**Setting the volume per atom of ZnO (wurtzite) by adjusting the uniaxial strain along z**

The question here is at which uniaxial strain along z the volume per atom of ZnO (wurtzite) reaches 11.65 Å³, to within 0.02 Å³. We answer it with PBEsol calculations in the unnamed plane-wave code. Only the settings -3, -2.4, -1.8, -1.2, -0.6 and 0 % are available for runs.

Starting at 0 %, the result is 11.78 Å³.
As stretching a crystal usually gives it more volume, and the result so far is too high, -0.6 % is tried next. It yields 11.71 Å³.
The linear estimate based on the last two results is about -1.11 %, so the next run is at -1.2 %, the nearest available setting. It gives 11.64 Å³.
The result lies within the tolerance, which ends the search after three runs.